Finding the pressure that gives LaAlO3 (cubic perovskite) a chosen band gap

We ask at which pressure the band gap of LaAlO3 (cubic perovskite) reaches 3.36 eV, within 0.01 eV, and answer with LDA calculations in CP2K. We restrict the search to 0, 3, 6, 9 and 12 GPa, since these are the only settings at which a run is possible.

We start with 0 GPa and obtain 3.26 eV. Our first choice is the setting at one end of the range, and the result is too low. Only one side is left to search. We continue with 6 GPa, which gives 3.31 eV. A linear estimate from the last two runs points to about 12.0 GPa. We run at 12 GPa, the closest setting we have, and get 3.36 eV. This is within the tolerance, so the search stops here.

For reference, the table sets out all the runs so far, from first to last.

```
pressure (GPa)  band gap (eV)
0                        3.26
6                        3.31
12                       3.36
```